# Finding the pressure that gives WO3 (P6/mmm) a chosen lattice parameter a

This section determines the pressure that brings the lattice parameter a of WO3 (P6/mmm) to 7.512 Å within 0.010 Å. The calculations use SevenNet-0 in SevenNet 0.13.0. Our calculations admit no settings other than 0, 5, 10 and 20 GPa.

The first run, at 5 GPa, gives 7.426 Å. So far the value is too low. Given that pressure usually shortens the lattice parameters, the search turns to 0 GPa, where the calculation yields 7.506 Å. With this value inside the tolerance, the search stops. It takes two runs in all.